**Picking a crystal by its maximum zone-centre phonon frequency without LO shift: a look at crystals of space group P6_3/mmc**

We are looking for a crystal with a maximum zone-centre phonon frequency without LO shift of 171.63 cm⁻¹, within 20.00 cm⁻¹, among 15 crystals of space group P6_3/mmc. The maximum zone-centre phonon frequency without LO shift of each candidate is calculated with PET-MAD-S 1.6 in UPET 0.3.1, one by one.

The table below collects the volume per atom of each candidate, taken from earlier calculations.

| candidate | volume per atom (Å³) |
|---|---|
| Hf2SnC | 17.343 |
| SrIn2P2 | 26.422 |
| HfV4C3 | 11.216 |
| NaSiPb | 23.812 |
| Sn | 35.574 |
| NaAuS | 20.694 |
| InCuO2 | 13.646 |
| AlW3C2 | 12.357 |
| CaIn2P2 | 24.903 |
| BaIn2P2 | 28.094 |
| BeAgAs | 17.166 |
| V4SiC3 | 10.104 |
| TiAlMo2C2 | 12.209 |
| InPd2 | 16.741 |
| HfTiSi | 16.684 |

For crystals of space group P6_3/mmc, earlier results show that volume per atom and maximum zone-centre phonon frequency without LO shift tend to move in opposite directions: a larger volume per atom mostly means a lower maximum zone-centre phonon frequency without LO shift. We use this to pick the next candidate.

1. Our first calculation, for AlW3C2, gives 671.77 cm⁻¹.
2. That is too high, so the next pick has a larger volume per atom: BaIn2P2, at 28.094 Å³. It gives 269.97 cm⁻¹.
3. The value lies above the target. A crystal with a larger volume per atom should help, so Sn (35.574 Å³) is next, giving 182.80 cm⁻¹.

This is the crystal we were looking for.